Which of 8 crystals of three elements has a band gap of 1.402 eV, within 0.050 eV? To answer this, the band gap is calculated for one candidate at a time with PBE in ABINIT.

Each candidate's mean atomic mass, known beforehand, is given in the following table.

```
candidate  structure  mean atomic mass (u)
YAl2N3          Immm                  30.8
Zn2TeSe        P-4m2                  84.3
Ga4Sb3P         Amm2                  84.4
BaSbCl            Cc                  98.2
Ag6AsP         P-6m2                  94.1
ScIn5N6           Cm                  58.6
HgIr3N         Pm-3m                 158.3
CsClO3        Pmn2_1                  43.3
```

Guided by earlier results for crystals of three elements, in which a higher mean atomic mass mostly came with a smaller band gap, the search picks its candidates accordingly. The first candidate is Zn2TeSe, with a calculated band gap of 0.859 eV. The value is below the target. Moving to a lower mean atomic mass, the search turns to ScIn5N6 (58.6 u), which gives 0.410 eV. Against expectation from the mean atomic mass, the value for ScIn5N6 lies further from the target. Other factors evidently play a part, and the search continues. Because the last result is too low, YAl2N3 is chosen next for its lower mean atomic mass, 30.8 u. It yields 1.369 eV. The result matches the target of 1.402 eV within the tolerance, so this is the crystal that was looked for.